# Tuning the Fermi velocity of NbWMo2 (P2/m) through the biaxial strain in the (001) plane

At what biaxial strain in the (001) plane does the Fermi velocity of NbWMo2 (P2/m) reach 6.97 ×10⁵ m/s, within 0.02 ×10⁵ m/s? Calculations with PBE in CP2K answer the question. The calculations could be run only at -2, -1, 0, +1 and +2 %.

The search begins at 0 %, which gives 7.23 ×10⁵ m/s. That is too high. A single run does not show which way to go, so a second run follows at +1 %. It gives 7.08 ×10⁵ m/s. Following a straight line through the last two points leads to about +1.7 %. The nearest setting on offer is +2 %, and it yields 6.97 ×10⁵ m/s. This meets the target closely enough, and the search ends.

The runs are gathered in the table that follows. Their order matches the order in which they were made.

```
strain (%)	mean Fermi velocity (×10⁵ m/s)
0	7.23
1	7.08
2	6.97
```